For Ta2NbSi6 (C222), the biaxial strain in the (100) plane is to be found at which the in-plane stress equals −3.61 GPa within 0.70 GPa. To this end, a series of calculations is performed in UPET with PET-OMat-S. Runs were possible at -1.6, -0.8, +0.8 and +1.6 % only, and the discussion below is confined to these settings.

A first run is made at +1.6 %, yielding 6.24 GPa.
At −0.8 %, the calculation gives −3.55 GPa. This setting was selected because the preceding value was too high and because more stretching needs more tensile stress.
The deviation from the target is within the tolerance. The search is accordingly complete after two runs.